The task is to find, among 11 zinc vacancies, a crystal whose defect formation energy is 2.92 eV, to within 0.20 eV. Each candidate is calculated in turn with PBE in GPAW 26.7.0.

We begin with what is already known. Earlier calculations provide the outward shift of the neighbours for every candidate, and these values are collected here.

```json
[
  {"candidate": "ZnTe", "crystal structure": "Imm2", "defect": "Zn vacancy, −3% biaxial strain in the (110) plane, cell of 31 atoms", "mean outward shift of neighbours (Å)": -0.221},
  {"candidate": "Zn2TeSe", "crystal structure": "P3m1", "defect": "Zn vacancy (next to 4 Se), cell of 31 atoms", "mean outward shift of neighbours (Å)": -0.049},
  {"candidate": "ZnCo2S4", "crystal structure": "spinel", "defect": "Zn vacancy, cell of 27 atoms", "mean outward shift of neighbours (Å)": -0.006},
  {"candidate": "LiZn3", "crystal structure": "P6_3/mmc", "defect": "Zn vacancy, cell of 23 atoms", "mean outward shift of neighbours (Å)": -0.021},
  {"candidate": "Zn4SO3", "crystal structure": "P-43m", "defect": "Zn vacancy, cell of 31 atoms", "mean outward shift of neighbours (Å)": 0.124},
  {"candidate": "MgZnF4", "crystal structure": "Cmmm", "defect": "Zn vacancy, −2% biaxial strain in the (001) plane, cell of 23 atoms", "mean outward shift of neighbours (Å)": 0.122},
  {"candidate": "Zn2CdO3", "crystal structure": "P3m1", "defect": "Zn vacancy (site 2 of 2), cell of 23 atoms", "mean outward shift of neighbours (Å)": 0.218},
  {"candidate": "CaZn2BiAs", "crystal structure": "P3m1", "defect": "Zn vacancy (4-fold site), cell of 29 atoms", "mean outward shift of neighbours (Å)": -0.241},
  {"candidate": "ZnS", "crystal structure": "I-4m2", "defect": "Zn vacancy, −1.5% biaxial strain in the (001) plane, cell of 31 atoms", "mean outward shift of neighbours (Å)": -0.065},
  {"candidate": "Zn2SeS", "crystal structure": "P-4m2", "defect": "Zn vacancy, cell of 31 atoms", "mean outward shift of neighbours (Å)": -0.074},
  {"candidate": "Zr4ZnGeC2", "crystal structure": "P-6m2", "defect": "Zn vacancy, cell of 31 atoms", "mean outward shift of neighbours (Å)": -0.007}
]
```

The choice is guided by earlier results for zinc vacancies. In these, a larger outward shift of the neighbours mostly comes with a higher defect formation energy.

We begin with the Zn vacancy in ZnS. Its defect formation energy comes out as 4.02 eV. This is too high, so a crystal with a smaller outward shift of the neighbours comes next: the Zn vacancy in Zn2SeS, with -0.074 Å. It gives 3.54 eV. This is above the target. A smaller outward shift of the neighbours should help. The Zn vacancy in ZnTe has an outward shift of the neighbours of -0.221 Å, and its result is 1.16 eV. After three runs, it is worth taking stock. The rule behind the search, together with the values computed so far, places the wanted outward shift of the neighbours between -0.221 Å and -0.074 Å. None of the candidates left to try has a value in that interval, so the search stops at this point. Of the crystals computed, the Zn vacancy in Zn2SeS came closest, at 3.54 eV.